The lattice parameter a of LiAg3 (I4/mmm) should come to 3.935 Å, give or take 0.005 Å. We vary the share of Ag replaced by Ni and compute the lattice parameter a with PET-MAD-S 1.6 in UPET. Calculations exist for 0, 4.17, 6.67 and 16.67 % and for no other settings.

Starting at 6.67 % yields 3.990 Å. The result is above the target. A single run cannot tell the direction, so the next one is at 16.67 %. It gives 3.932 Å. That is close enough to 3.935 Å. The search stops after two runs.